### Searching crystals that contain sulfur for a target maximum zone-centre phonon frequency without LO shift

The question is which of 13 crystals that contain sulfur has a maximum zone-centre phonon frequency without LO shift of 1205 cm⁻¹, within 20 cm⁻¹. We calculate the maximum zone-centre phonon frequency without LO shift one candidate at a time with PBEsol in Quantum ESPRESSO 7.5. For each candidate, the volume per atom from earlier calculations is listed below.

| candidate | structure | volume per atom (Å³) |
|---|---|---|
| MgZnS2 | P-4m2 | 20.77 |
| Cd2SeS | R3m | 26.47 |
| K5PS4Cl2 | Amm2 | 29.98 |
| NaLiS | P4/nmm | 17.25 |
| ZrS | WC type | 17.27 |
| MgCd3SeS3 | R3m | 25.04 |
| CdS | rock salt | 19.74 |
| Zn3BeS4 | P3m1 | 17.94 |
| MgZnS2 | R3m | 20.78 |
| CdSO4 | Cmcm | 13.22 |
| Pb2SeS | P-4m2 | 36.81 |
| RbLaS2 | R-3m | 29.73 |
| Li4SO | P-43m | 16.96 |

Among crystals that contain sulfur, those with a larger volume per atom mostly have a lower maximum zone-centre phonon frequency without LO shift, judging by earlier results. That shapes which candidate we try.

1. First up is RbLaS2, with a maximum zone-centre phonon frequency without LO shift of 237 cm⁻¹.
2. Since the value is too low, we try CdSO4, which has a smaller volume per atom of 13.22 Å³. Result: 1205 cm⁻¹.

This crystal fits the requirement, which wraps up the search after two runs.